Here the goal is a formation energy of −1.86 eV/atom, to within 0.07 eV/atom, among 12 crystals that contain niobium. I did the calculations one by one with PBEsol in GPAW.

Earlier calculations give the mean nearest-neighbour distance of each candidate, listed in the table below.

| candidate | structure | mean nearest-neighbour distance (Å) |
|---|---|---|
| Nb2W5 | C2/m | 2.745 |
| NbSi2 | I4/mmm | 2.671 |
| NbRh3 | Cu3Au type | 2.724 |
| TaNbRu6 | P4/mmm | 2.720 |
| Hf2TiNbN4 | Pmmm | 2.188 |
| Ti2NbRu3 | P4/mmm | 2.646 |
| YTi2NbO8 | I-4 | 1.895 |
| Nb2SnPb3O9 | P-3m1 | 2.102 |
| Ti2Nb2Si3Ge | Pmm2 | 2.559 |
| NbTeO | Pmn2_1 | 2.284 |
| Ba2NbSbS6 | P-3m1 | 2.648 |
| ScNb3 | P2/m | 2.811 |

For crystals that contain niobium, earlier results show that those with a larger mean nearest-neighbour distance mostly have a higher formation energy, so I used that to guide the choice. The first run, on NbSi2, gives −0.56 eV/atom. With the value too high, the next candidate is NbTeO, with a smaller mean nearest-neighbour distance (2.284 Å). It yields −1.32 eV/atom. The straight line through the last two points hits the target around a mean nearest-neighbour distance of 2.009 Å. Nb2SnPb3O9 is closest among the rest, with 2.102 Å, and gives −1.85 eV/atom. So this crystal is the answer, after three runs.